# Search over biaxial strain in the (0001) plane for a chosen mean nearest-neighbour distance of TiTa7Al2C6 (P3m1)

Which biaxial strain in the (0001) plane brings the mean nearest-neighbour distance of TiTa7Al2C6 (P3m1) to 2.2445 Å, give or take 0.0006 Å? The answer comes from PBEsol calculations in GPAW. No values are stored for settings other than -1.5, -1, -0.5 and 0 %.

Starting at 0 % gives a value of 2.2564 Å. So far the result is too high, and stretching a crystal usually moves its atoms apart. This points to -1 % as the next setting. It gives 2.2484 Å.

A linear estimate from the previous two runs gives about -1.49 %. Next comes -1.5 %, the nearest available setting, with 2.2445 Å. With the target of 2.2445 Å met within the tolerance, the search ends.